Finding the biaxial strain in the (11-20) plane that gives SiC (P3m1) a wanted in-plane stress

We want to find the biaxial strain in the (11-20) plane at which the in-plane stress of SiC (P3m1) reaches 5.636 GPa, within 1.000 GPa. To answer this, we run calculations with Tersoff in LAMMPS 22 Jul 2025. We can only run the calculations at -2, -1, +1 and +2 %.

We start at -1 % and obtain -5.998 GPa. So far the result is too low. We know that more stretching needs more tensile stress. This points to +2 %, which yields 10.629 GPa. Drawing a straight line through the last two results, we place the target at about +1.1 %. At +1 %, the nearest setting we can use, the result is 5.537 GPa. The search stops here, with three runs in total, because this value matches 5.636 GPa closely enough.